For Sb (R-3m), the aim is to locate the pressure at which the lattice parameter a equals 4.3095 Å within 0.0020 Å. The runs below were done with PBEsol in the unnamed code. Calculations for this entry are available only at 0, 0.5, 1, 1.5 and 2 GPa.

A first calculation at 2 GPa returns 4.2801 Å. So far the result is too low. It is known that pressure usually shortens the lattice parameters, so 1.5 GPa is the natural next step, and it gives 4.2896 Å. A straight line through the last two runs reaches the target at about 0.45 GPa. The nearest available setting is 0.5 GPa, which gives 4.3097 Å. This meets the target of 4.3095 Å within the tolerance, and the search is complete.

The runs described above are listed in the table below in the order in which they were made.

| pressure (GPa) | a (Å) |
|---|---|
| 2 | 4.2801 |
| 1.5 | 4.2896 |
| 0.5 | 4.3097 |